**Finding a crystal with the wanted minimum direct gap among crystals that contain germanium**

To find which of 9 crystals that contain germanium had a minimum direct gap of 0.46 eV (tolerance 0.10 eV), I calculated the minimum direct gap candidate by candidate using CP2K with rev-vdW-DF2. Before these runs, the structures had already been relaxed with r2SCAN.

The mean atomic mass of each candidate was already known and is listed below.

```
candidate  structure  mean atomic mass (u)
ZrGeTe4       Cmc2_1                112.38
HfGeTe4       Cmc2_1                126.92
Si5GeN8           Pm                 23.22
Hf2GeSnO8       Cmmm                 56.36
ZnGePbSe4        I-4                 94.44
In2Ge2O7       Fd-3m                 44.26
Si3GeO8           C2                 23.74
Si3GeO8         P2/m                 23.74
Si2GeC         I-42d                 35.20
```

In earlier results for crystals that contain germanium, the minimum direct gap was mostly smaller when the mean atomic mass was higher, which I used to pick the next candidate. The search began with Hf2GeSnO8, for which I got 1.95 eV. The result was above the target, so the next candidate needed a higher mean atomic mass. I chose ZnGePbSe4 (94.44 u), which gave 1.04 eV. From a linear estimate based on the last two results, the target corresponded to a mean atomic mass of roughly 118.71 u. The closest remaining candidate was ZrGeTe4, at 112.38 u, which gave 0.48 eV. That matched the target of 0.46 eV within the tolerance, which made this crystal the answer.